### The biaxial strain in the (001) plane at which AlPt (CsCl type) reaches a target mean nearest-neighbour distance

The aim was to find the biaxial strain in the (001) plane that brings the mean nearest-neighbour distance of AlPt (CsCl type) to 2.6516 Å, within 0.0003 Å. The calculations used PET-OMAD-S in UPET 0.3.1. The accessible settings are restricted to -1.5, -0.75, 0, +0.75 and +1.5 %.

The first run, at 0 %, gave 2.6494 Å.

Since one run alone gives no direction and the value was too low, a second run followed at +0.75 %. It yielded 2.6465 Å.

A linear estimate from the last two runs places the target near -0.57 %. We used the nearest available setting, -0.75 %, and obtained 2.6507 Å.

The last run approached the target but did not reach it. The next run, further along at -1.5 %, yielded 2.6515 Å.

This meets the tolerance. In total, the search required four runs.